# Finding the biaxial strain in the (001) plane that gives ZnIn2Se4 (I-4) a chosen mean nearest-neighbour distance

The question is at which biaxial strain in the (001) plane the mean nearest-neighbour distance of ZnIn2Se4 (I-4) reaches 2.518 Å, within 0.001 Å. Calculations with r2SCAN in the unnamed plane-wave code are used to answer it. Runs can be carried out at 0, +0.75, +1.5 and +2.25 %, and at no other setting.

The first setting tried is 0 %. It gives 2.511 Å. Because stretching a crystal usually moves its atoms apart, the search can respond to a value that is too low in a definite way. It continues with +0.75 %. That run gives 2.515 Å. Drawing a straight line through the two latest points places the target near +1.31 %. The run is made at +1.5 %, the nearest available setting, and gives 2.519 Å. This lies within the tolerance of the target, and the search ends.